**Search among crystals of space group Pm for a given density**

Task: among 10 crystals of space group Pm, find one with a density of 5.0 g/cm³, within 0.2 g/cm³. Method: SevenNet-l3i5. Program: SevenNet. One candidate per run. Known mean atomic mass of the candidates:

| candidate | mean atomic mass (u) |
|---|---|
| Si5GeN8 | 23.2 |
| Nb3S2O2 | 53.5 |
| MnCoBi2Sb2 | 129.2 |
| ZrTaW2Si4 | 94.0 |
| TiV3Pd4Si4 | 61.6 |
| HfCoNi2Si4 | 58.4 |
| Si2Ge11Sn3 | 75.7 |
| Ni3PdSi3Ge | 54.9 |
| Ni5Pt3Si5Ge3 | 77.3 |
| Ni2Cu3AgSn2 | 81.7 |

The choice uses a trend seen before in crystals of space group Pm. Crystals of this kind with a higher mean atomic mass mostly have a higher density.

The first candidate, Ni5Pt3Si5Ge3, gives 9.2 g/cm³.

Above the target. Next candidate: Nb3S2O2, with a lower mean atomic mass of 53.5 u. Result: 5.1 g/cm³.

This crystal is the one sought. The search ends.